This search looks among 12 films that contain indium for one whose ionisation energy is 5.94 eV within 0.05 eV, calculating candidates one by one with PBE in VASP 6.6.1.

For each candidate, the mean nearest-neighbour distance has already been calculated, and these values are collected in the following table.

| candidate | crystal structure | film | mean nearest-neighbour distance (Å) |
|---|---|---|---|
| InAlN2(010) | Pmc2_1 | 11.6 Å | 1.95 |
| GaIn2As3(11-20) | P3m1 | 8.6 Å | 2.57 |
| AlIn2P3(11-20) | P3m1 | 4.1 Å | 2.41 |
| Ga2InAsP2(100) | Imm2 | 8.1 Å | 2.42 |
| GaIn2AsP2(100) | Imm2 | 6.2 Å | 2.46 |
| Ga2InN3(100) | Cmc2_1 | 5.0 Å | 1.92 |
| In4SeS5(100) | C2 | 14.6 Å | 2.57 |
| AlGaInSb3(11-20) | P3m1 | 9.0 Å | 2.71 |
| Al2InSb3(010) | Imm2 | 20.2 Å | 2.72 |
| In5As3P2(11-20) | R3m | 4.3 Å | 2.56 |
| AlIn2As3(010) | Cc | 19.2 Å | 2.54 |
| KInS2(11-20) | R-3m | 5.9 Å | 2.68 |

The choice of candidates was guided by earlier results for films that contain indium, in which a larger mean nearest-neighbour distance mostly came with a lower ionisation energy. The first calculation, for AlIn2P3(11-20), yields 5.63 eV. The value falls short of the target, so the next candidate has a smaller mean nearest-neighbour distance. This is InAlN2(010), with 1.95 Å, and it gives 5.07 eV. With InAlN2(010), the result moves away from the target despite the rule of thumb, so the mean nearest-neighbour distance is not the only factor. The search goes on. Since the result lies below the target, we turn to a crystal with a smaller mean nearest-neighbour distance, namely Ga2InN3(100) (1.92 Å), which yields 5.90 eV. The search ends with Ga2InN3(100), whose result of 5.90 eV meets the target of 5.94 eV, after three runs.